This record addresses the following question: at which biaxial strain in the (001) plane does the band gap of SnPb3O4 (I4mm) reach 0.90 eV, within 0.01 eV? The answer is determined by calculations with rev-vdW-DF2 in Quantum ESPRESSO. Results exist for the settings -2.4, -1.2, 0, +1.2 and +2.4 % only. Intermediate settings were not computed.

The first run, at 0 %, gives 0.97 eV. The result lies above the target. To establish the direction, a second calculation is performed at +2.4 %, which yields 1.12 eV. A straight line through the last two runs reaches the target at about -1.1 %. The nearest available setting is -1.2 %, which gives 0.90 eV. With this result the target of 0.90 eV is met within the tolerance, and the search ends.